**On the choice of pressure that gives MgSi2GeN4 (I-4) a desired volume per atom**

We ask what pressure brings the volume per atom of MgSi2GeN4 (I-4) to 11.400 Å³, allowing a deviation of 0.050 Å³. The answer is sought through calculations with r2SCAN in VASP. Only the settings 0, 4, 8 and 16 GPa are open to calculation, which means that the value in question has to be located within this fixed set.

At 16 GPa, the starting point, the result is 10.389 Å³. It is known that pressure lowers the volume per atom. With the current value too low, this fixes the side on which the search must continue, and the run with 4 GPa returned 11.128 Å³. On a linear estimate based on the last two runs the target lies at roughly −0.4 GPa. Of the settings available, 0 GPa comes closest, and there the result is 11.394 Å³. This lies within the tolerance, and the search ends here.